Among 12 crystals that contain zirconium, a crystal with a formation energy of −1.45 eV/atom, within 0.10 eV/atom, is sought. Each formation energy comes from a WC calculation in SIESTA, done one candidate after another. Earlier calculations give the mean nearest-neighbour distance for each candidate, as listed below.

| candidate | mean nearest-neighbour distance (Å) |
|---|---|
| ZrTiSiN (R3m) | 2.28 |
| Sr2ZrHfO6 (P4/mmm) | 2.23 |
| ZrHfPd2Si4 (Pm) | 2.51 |
| ZrHfC2 (C2/m) | 2.32 |
| SrCaZr2O6 (Cmmm) | 2.17 |
| ZrTiO4 (P-4m2) | 1.99 |
| ZrAs (rock salt) | 2.71 |
| Zr5C2N3 (P-6m2) | 2.32 |
| Zr2TiMo2N5 (R-3m) | 2.18 |
| ZrTiS4 (P2_12_12) | 2.39 |
| ZrHfCo4Si2Ge2 (Amm2) | 2.36 |
| Zr2V3Fe (R-3m) | 2.63 |

Guiding the choice here is a trend from earlier results for crystals that contain zirconium, in which a larger mean nearest-neighbour distance mostly comes with a higher formation energy.

SrCaZr2O6 is the first candidate. Its formation energy is −3.54 eV/atom.

Too low. Next comes ZrHfPd2Si4, whose mean nearest-neighbour distance is larger at 2.51 Å, and it gives −0.56 eV/atom.

From a linear estimate through the last two results, the target lies near a mean nearest-neighbour distance of 2.41 Å. The closest remaining candidate is ZrTiS4, at 2.39 Å, giving −1.46 eV/atom.

That value lies within the tolerance, and the search among crystals ends here after three runs.